To find the pressure that gives B2TeS2 (I4_1md) an electronic permittivity of 8.28 within 0.03, I ran PBE calculations in VASP 6.6.1. The setup allows runs at 0, 1.5, 3 and 4.5 GPa and at no other settings.

The first setting is 3 GPa. The result is 8.70. Too high. One point does not tell which way to move, so the next run is at 1.5 GPa and gives 8.49.

Drawing a straight line through the last two results puts the target near 0.0 GPa. I ran the nearest setting, 0 GPa, and got 8.28. That is close enough to 8.28, so no further runs are needed.

The runs above, in the order they were done:

```
pressure (GPa)	electronic relative permittivity
3	8.70
1.5	8.49
0	8.28
```